My goal was to find, among 10 crystals that contain titanium, one whose density of states near the Fermi level comes to 0.376 states/eV per atom within 0.020 states/eV per atom. I ran PBE calculations in GPAW for one candidate at a time.

I already had the volume per atom of every candidate from previous calculations, listed below.

| candidate | volume per atom (Å³) |
|---|---|
| TiNbCN (P4/mmm) | 10.448 |
| TiTe2 (CdI2 type) | 27.735 |
| TiTa2Al (P4/mmm) | 17.185 |
| TiCrP (P-62m) | 12.822 |
| TiNbC (P3m1) | 13.569 |
| MgTiOs2C4 (P4mm) | 11.931 |
| Ti4TaAlGa4 (C2/m) | 16.031 |
| TiFeSb (half-Heusler) | 17.651 |
| Sr2TiIrO6 (I4/m) | 12.345 |
| HfTiCN (P3m1) | 11.158 |

The choice was guided by earlier results on crystals that contain titanium: those with a larger volume per atom mostly also have a higher density of states near the Fermi level.

The first crystal I calculated was TiFeSb, which gave 0.940 states/eV per atom. That was too high. I tried HfTiCN next, with a volume per atom of 11.158 Å³, which is smaller, and found 0.396 states/eV per atom. That makes this the crystal I was after, matching 0.376 states/eV per atom closely enough.